For HfSeS (single layer), the biaxial strain in its plane is changed until the band gap is 1.362 eV, within 0.010 eV. All runs are done with r2SCAN in VASP 6.6.1. Only the values 0, +0.8, +1.6 and +2.4 % can be sampled in the calculations.

The starting point is 0 %. It gives 1.072 eV.

Run one used the outermost setting, and the value came out too low. The remaining settings are all on one side. The search moved to +0.8 %. This run gave 1.175 eV.

The last two runs, joined by a straight line, point to about +2.25 %. At +2.4 %, the nearest available setting, the result is 1.365 eV.

At +2.4 %, the value is 1.365 eV. This meets the target of 1.362 eV. The search took three runs.